### Search over thickness of a film with (11-20) faces for a set ionisation energy in ZnSiN2 (P3m1)

Aim: find the thickness of a film with (11-20) faces at which ZnSiN2 (P3m1) has an ionisation energy of 5.7 eV, within 0.1 eV. The runs use r2SCAN+D3(BJ) in the unnamed code. Only 4.6, 7.7, 10.7 and 13.8 Å are on offer as run settings.

A first calculation at 13.8 Å comes out at 5.0 eV.

Value too low on the first run, at the limit of the range. With only one side left to try, 7.7 Å is the obvious next step. It returns 5.3 eV.

Going the right way, though not yet far enough. At 4.6 Å the result is 5.7 eV.

That is near enough to 5.7 eV. Search finished after three runs.